### Strain along [001] under uniaxial stress required for a target minimum direct gap in Zn3BeTe4 (Cm)

Calculations with PBE in GPAW 26.7.0 are used to find the strain along [001] under uniaxial stress at which Zn3BeTe4 (Cm) has a minimum direct gap of 1.44 eV, within 0.01 eV. Calculations can be carried out at 0, +1, +2 and +3 % and at no other settings.

The initial calculation is performed at 0 % and yields 1.59 eV. +1 % was chosen next and gave 1.55 eV. It was selected because the first run, made at an extreme setting, gave a value that was too high, which leaves only the settings on one side. From a straight line through the two most recent results, the target is expected near +3.8 %. At +3 %, the closest available setting, 1.44 eV is obtained. The tolerance is met, and the search is concluded after three runs.

The table below lists every run described above, in the order performed.

```
strain (%)	minimum direct gap (eV)
0	1.59
1	1.55
3	1.44
```